Search across 14 crystals that contain arsenic. Target band gap: 1.570 eV ± 0.070 eV. Each candidate is run with r2SCAN in the unnamed plane-wave code.

Earlier calculations supply mean nearest-neighbour distance for all candidates, listed below.

```
candidate           mean nearest-neighbour distance (Å)
Al3Ga3AsP5 (P3m1)                                 2.376
Nb4As3P (Cm)                                      2.576
AlAs (NiAs type)                                  2.625
Al4In3As4P3 (R3m)                                 2.460
AlB5As2P4 (P3m1)                                  1.971
YScAsTe (Cm)                                      2.819
NbAsSe4 (Cmmm)                                    2.582
ZnAlGaSiAs4 (I-4)                                 2.399
Al7As5P2 (R3m)                                    2.419
Ga4In4As7P (Pm)                                   2.493
KAg2AsO4 (I-42m)                                  2.008
Mg4Cu4AsP3 (P-43m)                                2.517
Ga2InAs3 (P3m1)                                   2.479
Al2AsP (R3m)                                      2.395
```

Earlier results for crystals that contain arsenic show that a larger mean nearest-neighbour distance mostly comes with a smaller band gap. This guides the choice of candidate. Starting point Mg4Cu4AsP3, result 0.868 eV. Result too low. Next candidate Al3Ga3AsP5, mean nearest-neighbour distance 2.376 Å, smaller than before. Result 1.610 eV. The result is close enough to 1.570 eV, so this crystal is the one. Search finished.